This workflow searches 13 crystals that contain lithium for a Debye temperature of 469.03 K, accepting results within 20.00 K. Each candidate is calculated in turn with PBE in Quantum ESPRESSO 7.5. Values of mean nearest-neighbour distance from earlier calculations are available for all candidates:

| candidate | structure | mean nearest-neighbour distance (Å) |
|---|---|---|
| LiF | rock salt | 2.030 |
| LiNbO3 | R3c | 1.925 |
| Li2TaSbO6 | R-3 | 1.979 |
| NaLiMgC2O6 | R3 | 1.517 |
| LiI | rock salt | 3.010 |
| Na3LiH4 | Pm-3m | 2.342 |
| Li4PbSe2I2 | P4/mmm | 2.700 |
| LiBF4 | P-43m | 1.515 |
| LiHg | CsCl type | 2.892 |
| Li4Br3Cl | Pm-3m | 2.715 |
| LiAlC | P6_3/mmc | 2.196 |
| BaSrLiReO6 | F-43m | 2.108 |
| Li4HCl3 | Pm-3m | 2.500 |

In earlier results for crystals that contain lithium, crystals whose mean nearest-neighbour distance is larger mostly have a Debye temperature that is lower. This trend steers the search.

The calculation for LiI, the first candidate, yields a Debye temperature of 191.39 K. As the value falls short of the target, a crystal with a smaller mean nearest-neighbour distance is chosen next. This is Na3LiH4, at 2.342 Å, and the result is 575.17 K. Drawing a straight line through the two most recent results points to a mean nearest-neighbour distance near 2.527 Å. We therefore try Li4HCl3 (2.500 Å) and obtain 461.28 K. As this falls within the tolerance, the search ends with this crystal after three runs.